At which pressure does the mean nearest-neighbour distance of YAlInN3 (I4mm) reach 2.073 Å, within 0.001 Å? This is answered here by calculations with PET-OMAD-S in UPET 0.3.1. For reference, the available settings are 0, 2.5, 5, 7.5 and 10 GPa, and no others.

The search starts at 0 GPa, with a result of 2.087 Å. The value so far is too high. Since pressure usually brings the atoms closer together, the next run moves to 2.5 GPa, which gives 2.082 Å.

A linear estimate from the last two runs puts the target near 7.0 GPa. The closest setting that can be used is 7.5 GPa, and it gives 2.072 Å. With this, the target of 2.073 Å is reached within the tolerance, and no further runs are needed.